This search looks for the shear strain between [110] and [001] at which CdS (zinc blende) has a band gap of 2.017 eV, within 0.005 eV. Each run uses r2SCANh in VASP. The input structures had been relaxed with r2SCAN. Runs are available only at 0, +1.5, +3 and +4.5 %.

The first setting is +3 %. It gives 2.051 eV. This lies above the target. A single run cannot show the trend, so the next run is at +4.5 %. The result is 2.014 eV.

This meets the target. At +4.5 %, the value is 2.014 eV. Between the runs, interpolation gives about +4.38 % for exactly 2.017 eV.